We search for the pressure that brings the volume per atom of HfWO5 (Pmma) to 12.42 Å³ ± 0.03 Å³, using PET-MAD-S 1.6 in UPET 0.3.1. Only 0, 2.5, 5 and 10 GPa can be used as settings for the runs.

The first run, at 0 GPa, gives 12.55 Å³.

Because pressure lowers the volume per atom, a value that is too high points to 5 GPa as the next setting. That run gives 12.26 Å³.

A straight line through the two latest results crosses the target at roughly 2.2 GPa. With 2.5 GPa as the nearest available setting, the run gives 12.40 Å³.

The tolerance is met, and the search concludes.